I ran PBEsol in VASP to find the biaxial strain in its plane at which Bi3SbTe6 (single layer) reaches an effective hole mass of 0.472 mₑ. The tolerance was 0.006 mₑ. The runs are limited to -3, -1.5, 0, +1.5 and +3 %.

The first run, at 0 %, gives 0.427 mₑ. That lies below the target. A second run at -3 % was needed to find the direction. It gives 0.299 mₑ. A linear estimate through the last two runs points to about +1.1 %. +1.5 % is the nearest setting available, and it gives 0.460 mₑ.

The direction was right, the distance too short. The next run, at +3 %, gives 0.476 mₑ. That is close enough to the target of 0.472 mₑ, and I stopped there. By interpolation between the runs, 0.472 mₑ falls at about +2.62 %.